For Ni3PdGe4 (Pm), at which biaxial strain in the (010) plane does the density come to 8.31 g/cm³ within 0.01 g/cm³? This is settled by PET-OMat-S calculations in UPET. We can run at -2.4, -1.6, -0.8 and 0 % and at no other settings.

At -0.8 % the calculation returns 8.28 g/cm³. -1.6 % was chosen next because stretching a crystal usually lowers its density and the last value was too low. It comes out at 8.31 g/cm³. That is near enough to 8.31 g/cm³. Search finished after two runs.